### Minimum direct gap of LaAlO3 (cubic perovskite) as a function of strain along [001] under uniaxial stress

The aim is to find the strain along [001] under uniaxial stress at which LaAlO3 (cubic perovskite) has a minimum direct gap of 3.62 eV, within 0.02 eV. Method: MS2 in VASP 6.6.1. The search is limited to -3, -2, -1 and 0 %, as runs at other settings are not possible.

Starting at 0 % gives 3.83 eV.

Starting at the extreme setting left a value that is too high. Every remaining setting lies on one side. The next run uses -2 % and gives 3.62 eV.

The result lies within the tolerance, so no further run is needed.